Using SIESTA with PBEsol+D3, we looked for the biaxial strain in the (10-10) plane at which Lu3CuTe2S3 (P-62m) attains a band gap of 1.393 eV, accepting results within 0.010 eV. The geometries used throughout were relaxed beforehand with PBE, a different method from the one used for the properties. Runs are available at -3, -1.5, 0, +1.5 and +3 % and at no other settings.

At 0 %, the starting point, the result is 1.429 eV. The value lies above the target. With only one point we cannot tell the direction, so we tried +3 % next and obtained 1.474 eV. The linear estimate based on the last two runs is about -2.4 %. Running at -3 %, the nearest setting on offer, gives 1.255 eV. The target lies between the results at -3 % and 0 %, so we ran next at -1.5 %, between the two. It gives 1.362 eV. The target of 1.393 eV is bracketed by the results for -1.5 % and 0 %, adjacent settings, but both miss the tolerance. The best available choice is -1.5 %, giving 1.362 eV. Drawing a straight line between the two results, the target would be reached at about -0.8 %.